The aim is to find, among 10 crystals that contain gallium, a crystal with a minimum direct gap of 1.3 eV, allowing 0.1 eV. Calculations with G0W0@LDA in ABINIT 10.8.3 are done for one candidate after another. The geometries were taken from an earlier relaxation with PBEsol. We start from the mean atomic mass of the candidates, which is known and listed here.

```
candidate    structure  mean atomic mass (u)
Al2GaSb3          P3m1                    81
GaAs       zinc blende                    72
Sc2GaN3          P-3m1                    34
GaN        zinc blende                    42
Al2GaN3           P3m1                    28
Al2GaAs3          P3m1                    58
Al2GaP3           P3m1                    36
AlGa2As3          P3m1                    65
GaAlP2           P-4m2                    40
YGaN2             P3m1                    47
```

Earlier results for crystals that contain gallium show that those with a higher mean atomic mass mostly have a smaller minimum direct gap. This trend guides the choice among the candidates.

For GaAlP2, the first candidate, the calculated minimum direct gap is 2.4 eV. Since the value is too high, we move to a crystal with a higher mean atomic mass, namely AlGa2As3 at 65 u. Its result is 1.2 eV. This crystal is therefore the one being looked for, and the search stops.